Calculations with PBE in VASP 6.6.1 were made to find at which biaxial strain in the (11-20) plane the strain normal to the plane of Si4Ge5Sn (R3m) would come to −0.569 %, with a tolerance of 0.100 %. No settings other than -2, -1, +1 and +2 % could be used for the runs.

At +2 %, the first calculation yielded −1.026 %. Because a crystal that is stretched in a plane usually gets thinner across it, and the value up to this point was too low, −1 % was taken as the next setting. It yielded 0.554 %. By a linear estimate through the last two points, the target lay at about +1.1 %. At +1 %, the nearest setting that could be used, the result was −0.507 %. The result was therefore close enough to the target of −0.569 %, and no further runs were made.